Matching a wanted density among crystals that contain oxygen

Here the question is which crystal among 14 crystals that contain oxygen reaches a density of 6.603 g/cm³, within 0.200 g/cm³. We calculate the density candidate by candidate with PET-OMat-S in UPET 0.3.1.

Below you find the mean atomic mass of each candidate, taken as known before the search starts.

```
candidate  structure  mean atomic mass (u)
LiFePO4          R-3                 22.54
ScBBi2O6          R3                 56.97
ScAlSb2O6       C2/m                 41.15
Ba2MnTeO6      Fm-3m                 55.32
ZnO        rock salt                 40.69
ReO2          rutile                 72.74
KBaTa2O6       Fm-3m                 63.43
LiMnAsO4        Pnma                 28.69
SrNi2O6        P-31m                 33.44
BiSbO4          Cmmm                 65.79
ZnCu2O4       I4_1/a                 36.64
Zr3HfO8        P-4m2                 48.35
TiMnO4          Cmmm                 27.80
BaSn2PbO6      Fm-3m                 67.79
```

The choice of candidates is guided by earlier results for crystals that contain oxygen, in which a higher mean atomic mass mostly comes with a higher density. The calculation for ZnCu2O4, our first candidate, yields 6.033 g/cm³. Since we are below the target, the next candidate should have a higher mean atomic mass. We choose ScAlSb2O6, whose mean atomic mass is 41.15 u, and get 5.307 g/cm³. Contrary to the rule of thumb, ScAlSb2O6 takes us further from the target. Clearly the mean atomic mass does not decide everything, and the search goes on. Because the value is below the target, we look for a higher mean atomic mass and take Ba2MnTeO6 (55.32 u). Its result is 6.338 g/cm³. From the last two results, a linear estimate gives a mean atomic mass of roughly 58.96 u. Among the candidates left, ScBBi2O6 is nearest with 56.97 u. The result is 6.552 g/cm³. With this result the search is over, because this crystal is the one being sought.